Goal: find the strain along [100] under uniaxial stress at which the minimum direct gap of SiO2 (P4_12_12) reaches 8.11 eV, within 0.01 eV. Calculated with PBE0@PBE in GPAW. Crystal structures: relaxed with PBEsol first. The values here were calculated on those. The available settings are -1.2, 0, +1.2 and +2.4 %. Nothing in between can be run.

Started at +1.2 %. Result: 8.14 eV. Too high. Probe at −1.2 % to find the direction. It gives 8.21 eV.

By a straight line through the last two points, the target lies at about +2.2 %. The run at +2.4 %, the closest setting available, gives 8.11 eV. That is within the tolerance. We stop here.